**Searching crystals of space group P4/mmm for a target bulk modulus**

The aim is to identify one of 15 crystals of space group P4/mmm with a bulk modulus of 71 GPa, accurate to 8 GPa, and PBE calculations in VASP are carried out candidate by candidate. Earlier calculations provide the volume per atom for every candidate, as summarised below.

| candidate | volume per atom (Å³) |
|---|---|
| TiAl5CoMo | 14.7 |
| LiAlAg2 | 16.0 |
| TaWC2 | 10.9 |
| ZrGe2SnO6 | 13.7 |
| ZrHfC2 | 12.8 |
| CaPbTe2 | 34.2 |
| NaLiCl2 | 20.4 |
| CdPbSe2 | 27.0 |
| Al5Ni | 15.0 |
| ZnSnPF | 19.5 |
| NbAlCo2 | 12.8 |
| YSc2GaN4 | 12.1 |
| KNaTa2O6 | 12.8 |
| TaCu2Ru | 14.0 |
| VRuSi2 | 12.8 |

Since earlier results for crystals of space group P4/mmm show that those with a larger volume per atom mostly have a lower bulk modulus, the volume per atom of each candidate offered a guide to where its bulk modulus would lie. The first calculation, for CdPbSe2, returns 51 GPa. Because the last value is too low, NaLiCl2 is chosen next for its smaller volume per atom of 20.4 Å³, yielding 27 GPa. That NaLiCl2 moves the result away from the target shows the limits of the rule of thumb, since the volume per atom is not all that counts. Since the target is undershot, the next candidate is LiAlAg2, whose volume per atom is smaller at 16.0 Å³, and it returns 68 GPa. This value matches the target of 71 GPa within the tolerance, so this crystal is the one sought.